Search over biaxial strain in the (100) plane for Nb2VWO8 (C2/m). Goal: maximum atomic spin moment = 1.85 μB within 0.01 μB. Runs: PBE, VASP 6.6.1. Runs are available only at -0.8, 0, +0.8 and +1.6 %.

The first calculation, at 0 %, gives 1.80 μB.

Value too low. Probe at -0.8 % to find the direction: 1.74 μB.

From a linear fit to the last two runs, target near +0.67 %. Closest setting +0.8 % gives 1.85 μB.

The result is close enough to 1.85 μB. Search ends.